Finding the pressure that gives AlGa3O6 (Cm) a chosen lattice parameter b

The question here is at which pressure the lattice parameter b of AlGa3O6 (Cm) reaches 3.03 Å, within 0.01 Å. We answer it with calculations using GFN1-xTB in tblite 0.8.0. Keep in mind that runs exist for 0, 2, 4 and 8 GPa only.

Starting at 0 GPa, we obtain 3.07 Å. We know that pressure usually shortens the lattice parameters. With the value too high, the next run uses 2 GPa and gives 3.05 Å.

The last two runs, joined by a straight line, point to about 4.0 GPa. The nearest available setting is 4 GPa. It gives 3.03 Å. With this result the target of 3.03 Å is met, and the search ends.

The table below lists every run described above, in the order in which it was made.

| pressure (GPa) | b (Å) |
|---|---|
| 0 | 3.07 |
| 2 | 3.05 |
| 4 | 3.03 |